Among 9 crystals of space group P4/mmm that contain iridium, one with a density of states near the Fermi level of 0.568 states/eV per atom, within 0.020 states/eV per atom, was sought. Candidates were calculated one after another with PBE, using Elk. The geometries used here came from an earlier relaxation with PBEsol.

Below, the already known mean atomic mass is listed for every candidate.

```
candidate  mean atomic mass (u)
Al2Ir                      82.1
NiIrSi4                    60.5
IrRu                      146.6
Al4CoIr                    59.8
TaAlIr2                   148.1
TaCo2Ir                   122.8
NbAl2Ir                    84.8
NbIrRu2                   121.8
NbCu2Ir                   103.1
```

The search was guided by a trend seen earlier for crystals of space group P4/mmm that contain iridium: where the mean atomic mass was higher, the density of states near the Fermi level was mostly higher as well. For the first candidate, NiIrSi4, the result was 0.181 states/eV per atom. Too low. The search moved to a higher mean atomic mass and chose NbCu2Ir, at 103.1 u, which gave 0.949 states/eV per atom. A linear estimate from the last two results placed the target near a mean atomic mass of 82.0 u. The closest candidate left was Al2Ir, with 82.1 u, which gave 0.319 states/eV per atom. Taking a linear estimate through the two latest results, the target corresponded to a mean atomic mass of about 90.4 u. NbAl2Ir came nearest with 84.8 u and gave 0.560 states/eV per atom. With this result the crystal sought was found, and no further candidates were calculated.